**Tuning the lattice parameter c of GaInAsP (P3m1) by share of Ga replaced by Al**

The aim here is to find the share of Ga replaced by Al at which GaInAsP (P3m1) has a lattice parameter c of 6.793 Å, to within 0.002 Å. The runs were done with PET-OMat-S in UPET. Calculations are available only at the following settings: 0, 33.3, 66.7 and 100 %.

The first run, at 66.7 %, gives 6.806 Å.

The value is above the target. With only one point the direction is not yet known, so we tried 33.3 % next and got 6.819 Å.

The last step went the wrong way, so the next run is at 100 %, on the other side. It gives 6.794 Å.

The run at 100 % gives 6.794 Å, which lies within tolerance of the target, so the search stops after three runs.

For reference, here are the runs from this entry in the order in which they were done.

```json
[
  {"share replaced (%)": 66.7, "c (Å)": 6.806},
  {"share replaced (%)": 33.3, "c (Å)": 6.819},
  {"share replaced (%)": 100, "c (Å)": 6.794}
]
```